Which of 13 crystals of space group I-4 that contain oxygen has a shear modulus of 83.4 GPa, within 3.0 GPa? Candidates are calculated one at a time with SevenNet-l3i5+D3(BJ) in SevenNet 0.13.0. Values of the volume per atom from earlier calculations are available for the candidates and are summarised below.

```
candidate   volume per atom (Å³)
BaSrTiSnO6                 13.22
LiPbBO4                    11.82
ZrHfGe2O8                  10.54
AlNO4                      11.13
BNO4                        7.82
Zn4SiGeO8                  11.95
GaNO4                      11.13
HfZn4SiO8                  12.65
ScBiO4                     28.34
SiGeSn2O8                  10.25
Hf2SiGeO8                  10.06
ZrHfSiGeO8                 10.19
Zn4SiSnO8                  12.63
```

Earlier results for crystals of space group I-4 that contain oxygen show that those with a larger volume per atom mostly have a lower shear modulus. This was used to guide the choice.

For the first candidate, ScBiO4, the result is 6.1 GPa.

Because the result is too low, BaSrTiSnO6 is calculated next, as its volume per atom of 13.22 Å³ is smaller. It gives 84.4 GPa.

The search ends here, as this crystal fits the target. In total, two runs were made.